**Which of the crystals that contain iridium has the wanted phonon-limited resistivity at 300 K**

The task was to find a crystal with a phonon-limited resistivity at 300 K of 14 μΩ cm, within 1 μΩ cm, among 10 crystals that contain iridium. Calculations used PBEsol in the unnamed plane-wave code, one crystal after another. The Drude plasma energy of every candidate was already known from earlier calculations. Here they are.

| candidate | structure | Drude plasma energy (eV) |
|---|---|---|
| Al2CoIr | Heusler | 4.30 |
| ZrIr3 | Cu3Au type | 6.25 |
| AgIrW2 | Pmm2 | 4.77 |
| IrRu5 | P-6m2 | 8.20 |
| Rh2Ir | Immm | 8.46 |
| NiIrRu2 | P3m1 | 6.75 |
| Ta2CuIr | I4/mmm | 5.72 |
| TiCu4Ir | F-43m | 3.21 |
| PtIrW2 | Pmm2 | 5.41 |
| Ir2W | Cmcm | 4.42 |

We relied on a trend seen in crystals that contain iridium. Where the Drude plasma energy was higher, the phonon-limited resistivity at 300 K was mostly lower. The next candidate was picked on that basis.

1. A first calculation on Ta2CuIr gave a phonon-limited resistivity at 300 K of 23 μΩ cm.
2. This was too high. We picked NiIrRu2, with a higher Drude plasma energy of 6.75 eV. The result was 9 μΩ cm.
3. A straight line through the last two results put the target at a Drude plasma energy of about 6.38 eV. Of the crystals left, ZrIr3 came nearest, with 6.25 eV. It gave 10 μΩ cm.

The search ended without a match. The results so far and the search rule put the wanted Drude plasma energy between 5.72 eV and 6.25 eV. No untried candidate lay in that range. The closest result was that of ZrIr3, at 10 μΩ cm.